**Elastic constant C44 of crystals that contain oxygen and selection of a candidate**

This search concerns 9 crystals that contain oxygen, of which one with an elastic constant C44 within 3.00 GPa of 36.97 GPa is to be found. Each candidate is evaluated separately in MACE with MACE-MPA-0.

Values of formation energy from earlier calculations are given for all candidates in the following table.

```
candidate,structure,formation energy (eV/atom)
AlInO3,R-3,-2.394
Sr2TaAlO6,P4/mmm,-3.174
La2MgSiO6,R-3,-3.300
KYHf2O6,P4/mmm,-3.334
Zn5CdO6,P3m1,-1.478
CaSnO3,cubic perovskite,-2.230
ZrHfO4,R-3m,-3.555
LiHgAs3O6,R3,-1.215
Ce2AlRuO6,P4/mmm,-2.663
```

For crystals that contain oxygen, earlier results indicate that the elastic constant C44 is mostly lower where the formation energy is higher. The candidates are chosen on this basis. ZrHfO4 was calculated first and yielded 166.92 GPa. Since the value was above the target, LiHgAs3O6 was tried next, with a higher formation energy of -1.215 eV/atom. The result was 4.99 GPa. A straight line through the last two results put the target at a formation energy of about -1.677 eV/atom. Of the remaining candidates, Zn5CdO6 came nearest (-1.478 eV/atom) and gave 27.15 GPa. As the last result is too low, CaSnO3, with a lower formation energy (-2.230 eV/atom), was calculated next and gave 71.38 GPa. The range from -2.230 eV/atom to -1.478 eV/atom is indicated for the formation energy of the wanted crystal by the results so far and by the rule used to guide the search. No untried candidate is found in that range, so the search is closed without a result. The closest value obtained was that of Zn5CdO6, 27.15 GPa.